Reaching a target in-plane stress in SnSiO4 (I4_1md) by varying the biaxial strain in the (001) plane

The question addressed by these PBEsol calculations in VASP is at which biaxial strain in the (001) plane the in-plane stress of SnSiO4 (I4_1md) equals -4.717 GPa, within a tolerance of 0.800 GPa. Runs can be performed at -2.4, -1.2, +1.2 and +2.4 %, and at no settings in between.

The first run, at +1.2 %, gives 3.761 GPa. At this point the result is too high. It is known that more stretching needs more tensile stress. This points the search toward -1.2 %, where the value is -4.335 GPa. Since this falls within the tolerance, the search is finished.